The aim is to find the biaxial strain in the (001) plane at which MgZn3Te4 (Amm2) has a volume per atom of 29.643 Å³ to within 0.030 Å³. Each run is an r2SCAN calculation in VASP 6.6.1. Only -0.75, 0, +0.75 and +1.5 % can be used as settings for the runs.

A first calculation at +0.75 % returns 30.016 Å³. The current value is too high. It is known that stretching a crystal usually gives it more volume. Accordingly, 0 % comes next and yields 29.829 Å³. A straight line through the last two results puts the target near -0.75 %. We run the nearest available setting, -0.75 %, and get 29.632 Å³. With the result this close to 29.643 Å³, within the tolerance, no further runs are needed. The search took three runs.